**A target surface energy among films with (11-20) faces**

Here we search 11 films with (11-20) faces for one whose surface energy comes to 1.366 J/m² within 0.100 J/m². Calculations with r2SCAN in the unnamed code are run for one candidate at a time. Earlier calculations already give the mean nearest-neighbour distance of each candidate, as listed in the following table.

```
candidate         crystal structure    film  mean nearest-neighbour distance (Å)
In4AsP3(11-20)                  R3m   6.3 Å                               2.5477
PdTe(11-20)               NiAs type   6.2 Å                               2.6817
ZrTiC2(11-20)                  R-3m   6.4 Å                               2.0571
HfTiNbN3(11-20)                P3m1   6.2 Å                               2.0437
Hf2Ti2C3N(11-20)               R-3m   4.7 Å                               2.1399
Ga4InP5(11-20)                  R3m   7.8 Å                               2.3511
ZnBe6Ni(11-20)                 R-3m   7.3 Å                               2.1935
TaGe2(11-20)                 P6_222   4.1 Å                               2.6438
AlInSbAs(11-20)                P3m1  13.0 Å                               2.5437
VMoN2(11-20)                  P-6m2   4.2 Å                               1.9940
HfCu2P2(11-20)                P-3m1   9.4 Å                               2.3472
```

Among films with (11-20) faces, earlier results show that the surface energy is mostly lower when the mean nearest-neighbour distance is larger. This guided which candidate we tried.

We start with HfTiNbN3(11-20). Its surface energy is 2.647 J/m². The result is above the target. Following the rule of thumb, we turn to a larger mean nearest-neighbour distance and try HfCu2P2(11-20) (2.3472 Å), which gives 1.287 J/m². That matches the target of 1.366 J/m², and so this crystal is the one sought. The search took two runs in total.